**Share of N replaced by B as a control of the lattice parameter a in Ti3CN2 (P-3m1)**

The aim is the share of N replaced by B that brings the lattice parameter a of Ti3CN2 (P-3m1) to 3.0153 Å within 0.0009 Å. The calculations use r2SCAN in the unnamed code. Calculations are available only at 0, 5.56, 12.5 and 25 %.

Starting at 5.56 %, we obtain 3.0210 Å. A single run leaves the direction open, and the value is above the target. We therefore calculate at 0 % as well and obtain 3.0158 Å. With this, the search for 3.0153 Å is complete after two runs.